Biaxial strain in the (001) plane required for a chosen band gap in Ga5In3N8 (Pm)

Using SIESTA at the PW91 level, we searched for the biaxial strain in the (001) plane giving Ga5In3N8 (Pm) a band gap of 0.616 eV, within 0.005 eV. We can carry out calculations at 0, +0.5, +1 and +1.5 %, and at no other settings.

We started at +1 %, which gives 0.580 eV. The value is below the target. With only one point the direction is unclear, so a second run at +0.5 % was made, giving 0.606 eV. The change was in the right direction but too small, so the next run is at 0 %, giving 0.630 eV. Neither 0 % nor +0.5 % gets within the tolerance of the target, although 0.616 eV lies between their results and the two settings are neighbours. The nearer is +0.5 %, giving 0.606 eV. Interpolating linearly gives about +0.29 %.